Matching a required maximum zone-centre phonon frequency without LO shift within crystals that contain zirconium

This section searches 12 crystals that contain zirconium for a maximum zone-centre phonon frequency without LO shift of 287 cm⁻¹, with a tolerance of 20 cm⁻¹. Each candidate is calculated in turn with PET-OMAD-S using UPET. The bulk modulus of the candidates, as obtained in earlier calculations, is summarised in the following table.

```
candidate   structure  bulk modulus (GPa)
ZrTiSn2S8        C2/m               38.74
ZrHfC2         P4/mmm              224.48
ZrPd2          I4/mmm              153.05
ZrSiN2         P4/mmm              186.87
Zr3TiNb2N6         Pm              255.26
Zr2Nb2CN3        P4mm              244.78
Zr3Sn           Pm-3n               95.17
ZrHfTiN3         I4mm              249.38
Zr3HfC2N2          Cm              231.32
ZrVC2          P4/mmm              252.56
Zr2HfTi3N6       C2/m              262.52
Zr4AlIn         P-6m2               99.62
```

Earlier results for crystals that contain zirconium show that those with a higher bulk modulus mostly have a higher maximum zone-centre phonon frequency without LO shift. This guides the choice of candidates.

1. The calculation for ZrVC2, taken first, yields 721 cm⁻¹.
2. Because the result is too high, Zr3Sn is calculated next. Its bulk modulus of 95.17 GPa is lower, and it yields 204 cm⁻¹.
3. A straight line through the previous two results reaches the target at a bulk modulus of about 120.44 GPa. Calculating Zr4AlIn, the closest remaining candidate at 99.62 GPa, gives 276 cm⁻¹.

This is the crystal that was looked for, and the search ends.